For Ba2HfPbO6 (P4/mmm), the aim is a maximum zone-centre phonon frequency without LO shift of 676.62 cm⁻¹ within 2.00 cm⁻¹, reached by varying the biaxial strain in the (001) plane. The runs use PBE in the unnamed plane-wave code. Calculations are available only at the settings 0, +1, +2 and +3 %.

The first run, at +3 %, gives 696.14 cm⁻¹.

The value from the first run, made at the end of the available range, is too high. The search accordingly moves to the settings that remain on one side, beginning with +2 %, which gives 686.68 cm⁻¹.

A linear estimate from the last two results places the target near +0.9 %. The closest setting available, +1 %, yields 676.65 cm⁻¹.

The target of 676.62 cm⁻¹ is thereby met within the tolerance, and the search ends after three runs.

All runs described above appear in the table below, in the order of their execution.

| strain (%) | max. phonon at Γ, no LO shift (cm⁻¹) |
|---|---|
| 3 | 696.14 |
| 2 | 686.68 |
| 1 | 676.65 |